# Search among crystals that contain aluminium for a given transverse speed of sound

Of 11 crystals that contain aluminium, one with a transverse speed of sound of 4.00 km/s, within 0.10 km/s, is sought. Each candidate is calculated in turn with PET-OMAD-S in UPET 0.3.1.

For each candidate, the mean nearest-neighbour distance is already available from earlier calculations:

```
candidate     structure  mean nearest-neighbour distance (Å)
Al4Sb3P            Pmm2                                2.523
Al8AsP7             R3m                                2.372
AlAgSiTe2Se2         C2                                2.441
Al4Sb2AsP          Pmm2                                2.485
AlB2SbP2           P3m1                                2.110
AlIn5AsP5            P1                                2.477
Al2Ga2P3N            Pm                                2.151
AlN           rock salt                                2.024
Sc4AlInN6          Pmmm                                2.186
LiAl2Ir         Heusler                                2.594
Y2Sc2AlN5        I4/mmm                                2.136
```

Trend for crystals that contain aluminium from earlier results: larger mean nearest-neighbour distance, mostly lower transverse speed of sound. The candidates are chosen accordingly.

For Al2Ga2P3N, the first candidate, the transverse speed of sound is 3.72 km/s.

Too low. Next candidate, smaller in mean nearest-neighbour distance: AlB2SbP2 (2.110 Å), with 3.98 km/s.

The result matches the target 4.00 km/s, so this is the crystal looked for. The search stops after two runs.